# The strain along [100] under uniaxial stress that gives TiSi (Pnma) a chosen volume per atom

The volume per atom of TiSi (Pnma) should come to 14.565 Å³, within 0.008 Å³. The strain along [100] under uniaxial stress that achieves this is sought with MACE-MPA-0 in MACE 0.3.16. The available settings are -3, -2, -1 and 0 %, and nothing in between can be run.

At 0 %, the first result is 14.720 Å³. Because stretching a crystal usually gives it more volume, a value that is too high calls for a move toward -2 %. There the result is 14.613 Å³. The last two results, joined by a straight line, point to about -2.9 %. At -3 %, the closest setting, the value is 14.561 Å³. That is within the tolerance of the target, so the search ends.